For ZrTiPb2O6 (P4mm), we look for the biaxial strain in the (001) plane at which the mean nearest-neighbour distance comes to 2.0559 Å, within 0.0010 Å. Each run is a calculation with PBEsol in Quantum ESPRESSO 7.5. Calculations are available only at the following settings: -0.8, 0, +0.8 and +1.6 %.

We start at 0 % and obtain 2.0625 Å.
The value so far is too high. Since stretching a crystal usually moves its atoms apart, the next setting should lie on the side this indicates, so we try -0.8 %. It gives 2.0553 Å.
That is close enough to 2.0559 Å, and the search stops after two runs.
By interpolation between the runs, we can estimate that exactly 2.0559 Å is reached at about -0.733 %.